## Pressure and the minimum direct gap of H4C9N2O (C2/m)

For H4C9N2O (C2/m), the pressure is sought at which the minimum direct gap equals 1.55 eV, with a tolerance of 0.02 eV. The values are obtained from calculations with r2SCAN+D4 in the unnamed code. The set of permitted settings comprises 0, 2, 4 and 6 GPa and nothing beyond these.

A first calculation is carried out at 0 GPa and returns 1.79 eV.

At the limit of the range the value obtained was higher than required. The search therefore moves inward to 4 GPa, for which the calculation gives 1.54 eV.

With this result the target of 1.55 eV is met within the tolerance, and the search is complete.